Goal: find the strain along [001] under uniaxial stress at which the volume per atom of HfTiSi2 (P2_1/m) reaches 15.858 Å³, within 0.008 Å³. Calculations with MACE-MPA-0 in MACE answer this. The settings open to us are limited to -2.4, -1.6, -0.8 and 0 %.

Run one is at 0 % and gives 16.015 Å³.

Current result too high, and stretching a crystal usually gives it more volume, so the search moves to -0.8 %. Result: 15.962 Å³.

Drawing a straight line through the last two results puts the target near -2.37 %. Next run at -2.4 %, the nearest available, gives 15.859 Å³.

Close enough to 15.858 Å³, and the search stops here.